## Finding a wanted band gap among crystals that contain chlorine

Question: which of 9 crystals that contain chlorine has a band gap of 5.1 eV, within 0.1 eV? The band gap is calculated with PBEsol in FLEUR MaX-R8.1, one candidate at a time. Before these calculations, the crystal structures had been relaxed with r2SCAN.

The table gives the known mean atomic mass for every candidate.

<table>
<tr><th>candidate</th><th>structure</th><th>mean atomic mass (u)</th></tr>
<tr><td>BaCl2</td><td>Pnma</td><td>69.4</td></tr>
<tr><td>CsAgCl2</td><td>P-3m1</td><td>77.9</td></tr>
<tr><td>KICl2</td><td>R-3m</td><td>59.2</td></tr>
<tr><td>K2AgBiCl6</td><td>Fm-3m</td><td>60.8</td></tr>
<tr><td>Rb12IBr10Cl</td><td>C2/m</td><td>82.8</td></tr>
<tr><td>Tl2AgBiCl6</td><td>Fm-3m</td><td>93.8</td></tr>
<tr><td>CsMgCl3</td><td>P6_3/mmc</td><td>52.7</td></tr>
<tr><td>CsPbBrCl2</td><td>P4/mmm</td><td>98.2</td></tr>
<tr><td>CsPbICl2</td><td>P4/mmm</td><td>107.6</td></tr>
</table>

The choice is guided by earlier results for crystals that contain chlorine: a higher mean atomic mass has mostly come with a smaller band gap. First candidate: CsPbICl2, with a band gap of 1.5 eV. The result is too low. Next comes K2AgBiCl6, whose mean atomic mass is lower (60.8 u). It gives 1.6 eV. To go up, the next choice is CsMgCl3, whose mean atomic mass of 52.7 u is lower. It gives 5.1 eV. With this result the search has found its crystal, after three runs.